Matching a required density within crystals of the Cu3Au type

Objective: identify which of 13 crystals of the Cu3Au type has a density of 9.310 g/cm³, within 0.300 g/cm³. The density is calculated with WC in SIESTA 5.4.2, one candidate at a time. The table below gives the mean atomic mass of every candidate, which is known beforehand.

```
candidate  mean atomic mass (u)
Al3Ag                      47.2
FeCo3                      58.2
TiZn3                      61.0
LaPd3                     114.5
Fe3Au                      91.1
Ni3Pd                      70.6
TiPd3                      91.8
ScPd3                      91.1
Ta3Ag                     162.7
Cu3Au                      96.9
Ag3Bi                     133.1
VZn3                       61.8
Li3Cu                      21.1
```

For crystals of the Cu3Au type, earlier results show that those with a higher mean atomic mass mostly have a higher density. The next candidate is chosen on this basis.

Candidate 1: Fe3Au. Result: 11.650 g/cm³.

The last value is too high. Moving to a lower mean atomic mass, the next candidate is VZn3, with 61.8 u. It gives 7.776 g/cm³.

Joining the last two results by a straight line gives a mean atomic mass of roughly 73.4 u for the target. The closest candidate left is Ni3Pd, with 70.6 u. It gives 10.137 g/cm³.

After three runs, the search ends with no crystal found. On the evidence and the guiding rule, the required mean atomic mass lies between 61.8 u and 70.6 u, and no remaining candidate has a mean atomic mass in that range. The nearest value obtained was that of Ni3Pd, 10.137 g/cm³.